### Identification of a crystal with a specified estimated Vickers hardness among crystals that contain phosphorus

Which of 13 crystals that contain phosphorus has an estimated Vickers hardness of 4.51 GPa, within 0.30 GPa? Candidates were calculated one at a time using PET-OMat-S in UPET. The table below records the formation energy of each candidate, as obtained in earlier calculations.

```
candidate	formation energy (eV/atom)
In4SbPN2 (Cm)	0.194
Al8GaInP10 (Pm)	-0.560
Al3PN2 (Imm2)	-0.987
AlGa5As2P4 (Cm)	-0.415
Ga4In2As3P3 (P3m1)	-0.277
Al5As2P3 (R3m)	-0.562
GaIn4As3P2 (Imm2)	-0.249
Ga2InP3 (Imm2)	-0.346
AlGa2PN2 (I-4m2)	-0.584
In7As6P (R3)	-0.232
Ga2AsP (R3m)	-0.366
GaIn3Sb2AsP (Pm)	-0.165
Al4InP4N (R3m)	-0.467
```

Previous results for crystals that contain phosphorus had shown that a higher formation energy was mostly accompanied by a lower estimated Vickers hardness, and the next pick was based on this.

The search started with GaIn3Sb2AsP, which gave 3.87 GPa. With the result too low, the search moved to a lower formation energy: GaIn4As3P2 (-0.249 eV/atom), which gave 4.55 GPa. The result met the target of 4.51 GPa within the tolerance, so this was the crystal being sought.